This section describes a search among 9 films with (101) faces for a surface energy of 0.59 J/m², within a tolerance of 0.04 J/m². Each candidate was calculated in turn with SevenNet-0+D3(BJ) as implemented in SevenNet.

From earlier calculations, the mean nearest-neighbour distance of each candidate is known. We list these values here.

| candidate | crystal structure | film | mean nearest-neighbour distance (Å) |
|---|---|---|---|
| ZrO2(101) | P4_2/nmc | 11.8 Å | 2.09 |
| BeO(101) | P4_2/mnm | 11.6 Å | 1.57 |
| MgZnO2(101) | I4_1/amd | 7.7 Å | 2.04 |
| Ba3In2O6(101) | I4/mmm | 4.1 Å | 2.26 |
| Li4WO4(101) | I4/m | 11.6 Å | 1.91 |
| SnO2(101) | rutile | 10.7 Å | 2.05 |
| TiO2(101) | P4_2/mnm | 9.9 Å | 1.85 |
| Bi2SeO2(101) | I4/mmm | 3.7 Å | 2.31 |
| Ca4SiGe(101) | P4/mmm | 16.4 Å | 3.05 |

Earlier results for films with (101) faces show that those with a larger mean nearest-neighbour distance mostly have a lower surface energy. We use this to guide the choice of candidates.

The search begins with Li4WO4(101). Its surface energy is 0.69 J/m². This is above the target, so we turned to MgZnO2(101), whose mean nearest-neighbour distance of 2.04 Å is larger. Its result is 1.65 J/m². The result for MgZnO2(101) moved away from the target, against the rule of thumb, so the mean nearest-neighbour distance is not all that matters here. The search continues nonetheless. Since the result is too high, we moved to a larger mean nearest-neighbour distance and calculated Ca4SiGe(101) (3.05 Å), obtaining 0.60 J/m². This crystal therefore meets the requirement, and no further candidates need to be calculated.